For CoNi (P4/mmm), the question is which pressure gives a lattice parameter a of 2.3964 Å, within 0.0020 Å. Calculations with r2SCAN, run in VASP, are used to answer it. For this question, results exist at 0, 5, 10 and 15 GPa only.

A first calculation at 0 GPa yields 2.4289 Å.

The value so far is too high. Since pressure usually shortens the lattice parameters, the next setting to try is 10 GPa, which gives 2.3976 Å. This is close enough to 2.3964 Å to stop, after two runs in total.